Locating a prescribed band gap within a set of crystals that contain oxygen

Among 10 crystals that contain oxygen, the aim is to find one with a band gap of 1.269 eV, within 0.200 eV. The band gap is calculated with HSE06+D3(BJ) in VASP 6.6.1, one candidate at a time. All calculations start from structures that had been relaxed with rVV10. The mean atomic mass of each candidate needs no new calculation. It is given in the table below.

| candidate | mean atomic mass (u) |
|---|---|
| HgO (Pnma) | 108.29 |
| Cd3HgO4 (P2/m) | 75.23 |
| AsH5C4SO4 (P-1) | 14.94 |
| CdHgO2 (Pmmn) | 86.25 |
| H11C23S2O2F5 (P-1) | 11.13 |
| H9C11O (P-1) | 7.49 |
| PH5C4SO4 (P-1) | 12.01 |
| H5C4SNO4 (P-1) | 10.88 |
| H17C20N2ClO4 (P1) | 8.75 |
| H12C22SN2O2 (P-1) | 9.45 |

Earlier work on crystals that contain oxygen links the mean atomic mass to the band gap inversely. Where the mean atomic mass is higher, the band gap mostly falls. This guides the selection. The first candidate is H17C20N2ClO4. Its band gap comes out as 4.083 eV. Too high a value calls for a higher mean atomic mass. The candidate Cd3HgO4, with 75.23 u, is calculated next and gives 0.000 eV. The target lies above this value. The next crystal should have a lower mean atomic mass, and AsH5C4SO4, at 14.94 u, is chosen. Its result is 3.928 eV. The search ends without a match. The results so far and the rule that guided the search put the mean atomic mass of the wanted crystal between 14.94 u and 75.23 u. None of the untried candidates falls in that range. The closest result was that of Cd3HgO4, at 0.000 eV.